# Finding the thickness of a film with (110) faces at which MgHgTe2 (I-42d) reaches a chosen band gap

Problem: at which thickness of a film with (110) faces does the band gap of MgHgTe2 (I-42d) reach 2.01 eV, within 0.01 eV? We answer this with HSE06 calculations in the unnamed code. Calculations are available only at the following settings: 6.8, 9.1, 11.4 and 13.7 Å.

Starting at 9.1 Å, the calculation yields 2.20 eV.

The value is too high, but one result does not show the direction. A second run at 6.8 Å gives 2.24 eV.

Wrong direction, then. A run at 11.4 Å, on the opposite side, gives 2.08 eV.

Moving further in the same direction, to 13.7 Å, we obtain 2.01 eV.

Since this result is within the tolerance of the target, no further run is needed.